Problem: find the strain along [010] under uniaxial stress at which the mean nearest-neighbour distance of ZrTiSe4 (P2/m) reaches 2.5803 Å within 0.0005 Å. The mean nearest-neighbour distance is calculated with r2SCAN+D3(BJ) in the unnamed code. Calculations are available only at the following settings: -3, -2, -1 and 0 %.

The first run, at 0 %, gives 2.5894 Å.

It is known that stretching a crystal usually moves its atoms apart. With the present value too high, the next run uses -1 % and gives 2.5863 Å.

Assuming a straight line through the last two results, the target lies near -2.9 %. The run is made at the closest available setting, -3 %, and gives 2.5802 Å.

The tolerance is met, and no further runs are needed. The search took three runs.

Every run from the preceding description appears in the table below, in sequence.

```
strain (%)  mean nearest-neighbour distance (Å)
0                                        2.5894
-1                                       2.5863
-3                                       2.5802
```